In this example we search among 11 crystals of space group P422. The goal is an elastic constant C33 of 125.77 GPa, within 10.00 GPa. We run MACE-MPA-0 calculations in MACE 0.3.16, one candidate after another. For each candidate, the formation energy has been calculated before. These values are collected below.

```
candidate	formation energy (eV/atom)
TaNbS8	-0.5471
HfWSe8	-0.4791
HfWTe8	-0.2984
TaNbTe8	-0.3505
HfWS8	-0.5221
CoNiW8Si2	-0.0972
ZrHfGe2O8	-2.6863
Mn2ZnIn8Cu	0.0426
HfNbGe2O8	-2.4532
TaNbSe8	-0.5326
TiWTe8	-0.2481
```

Here is a useful pattern from earlier results. Among crystals of space group P422, the elastic constant C33 is mostly lower when the formation energy is higher. This guides the search.

Our first choice is HfWS8. For it we obtain 148.05 GPa. The value lies above the target. The next candidate should have a higher formation energy. HfWSe8 has -0.4791 eV/atom, and it gives 120.93 GPa. This crystal is the one we wanted. The search ends after two runs.